### TiWO5 (I4mm): solving for the pressure at a wanted lattice parameter a

Calculations with LDA in GPAW were used to find the pressure at which the lattice parameter a of TiWO5 (I4mm) is 5.0690 Å, within 0.0010 Å. Only 0, 1.5, 3 and 6 GPa can be run, and nothing in between.

At 0 GPa the result is 5.0768 Å.

The last value is too high, and pressure usually shortens the lattice parameters. The next setting is therefore 3 GPa, with a result of 5.0632 Å.

The last two runs, joined by a straight line, reach the target at roughly 1.7 GPa. At 1.5 GPa, the nearest possible setting, the result is 5.0694 Å.

That is close enough to 5.0690 Å to be within the tolerance, so no further runs are needed.